Screening crystals that contain palladium for a target degree of spin polarisation near the Fermi level

We have 11 crystals that contain palladium and want the one with a degree of spin polarisation near the Fermi level of 73.7 %, allowing 1.0 %. The degree of spin polarisation near the Fermi level is calculated with PBE in Quantum ESPRESSO 7.5 for one candidate at a time.

We start from the volume per atom of each candidate, which earlier calculations provide. The values are collected below.

| candidate | volume per atom (Å³) |
|---|---|
| NiPd3 (Cu3Au type) | 14.367 |
| Ni3Pd (P6_3/mmc) | 12.114 |
| MnPdSb (half-Heusler) | 20.070 |
| NiPd (P4/nmm) | 13.220 |
| CoNiPd (P3m1) | 12.620 |
| CoNi2Pd (R3m) | 12.206 |
| Co2Pd (I4/mmm) | 12.511 |
| Mn4PdPt (R-3m) | 16.996 |
| CoPd (P-3m1) | 13.344 |
| MnFeCo3Pd3 (P4mm) | 13.256 |
| InFePd6 (P4/mmm) | 15.623 |

Among crystals that contain palladium, earlier results show the degree of spin polarisation near the Fermi level mostly falling as the volume per atom rises: a larger volume per atom usually means a lower degree of spin polarisation near the Fermi level. This guides the search. We start with CoNiPd. Its degree of spin polarisation near the Fermi level is 72.5 %. Since we are below the target, we move to a smaller volume per atom and try Co2Pd, with a volume per atom of 12.511 Å³. This gives 64.2 %. The result for Co2Pd is further off, although the rule of thumb said otherwise. This shows that the volume per atom does not tell the whole story. We go on. We need a higher result, which points to a smaller volume per atom. Ni3Pd, with 12.114 Å³, gives 83.0 %. The result is above the target. We therefore pick a crystal with a larger volume per atom, CoNi2Pd (12.206 Å³), and get 73.3 %. The result is within the tolerance, and this crystal is the one the search was after.